Locating a target Debye temperature within a set of crystals that contain boron

Calculations with UPET at the PET-OMat-S+D3(BJ) level were carried out candidate by candidate to find which of 8 crystals that contain boron has a Debye temperature of 377 K within 30 K. From earlier calculations, the volume per atom is available for all candidates. These values are listed below.

```
candidate,structure,volume per atom (Å³)
InBAsN,Amm2,19.56
BN,wurtzite,5.87
B3AsP2,Imm2,12.09
InBAsP,R3m,19.26
YScB2S6,R-3,20.08
Al5B2P7,Imm2,17.42
BP,R-3m,11.46
In4B3P7,Cm,18.37
```

Among crystals that contain boron, a larger volume per atom has mostly gone with a lower Debye temperature in earlier results, and the choice of candidates is guided by this. We began with BP, whose Debye temperature comes out as 1038 K. With the result above the target, we turned to Al5B2P7, whose volume per atom of 17.42 Å³ is larger, and found 619 K. As the result is too high, InBAsN was taken next because of its larger volume per atom, 19.56 Å³, and it gives 253 K. A linear estimate from the last two results places the target near a volume per atom of 18.83 Å³. The closest remaining candidate is InBAsP, with 19.26 Å³. It gives 365 K. The search therefore ends with this crystal, which is the one that was sought.